The question here is the strain along [001] under uniaxial stress at which TiGe2O6 (C2) attains a uniaxial stress of -1.53 GPa, within 0.20 GPa, and it is answered by calculations with PBEsol in VASP. Runs could be performed at -3, -1.5, +1.5 and +3 % and at no other settings.

To begin with, a run at +3 % gives 1.53 GPa. Here the value was too high, and more stretching needs more tensile stress. The next setting chosen on that basis was -1.5 %, giving -0.79 GPa. Drawing a straight line through the last two results puts the target near -2.9 %, so the next run is at -3 %, the closest setting available. It gives -1.58 GPa. Since this is within the tolerance of the target value, the search was complete after three runs.

Listed below, in order of execution, are all the runs discussed so far.

| strain (%) | uniaxial stress (GPa) |
|---|---|
| 3 | 1.53 |
| -1.5 | -0.79 |
| -3 | -1.58 |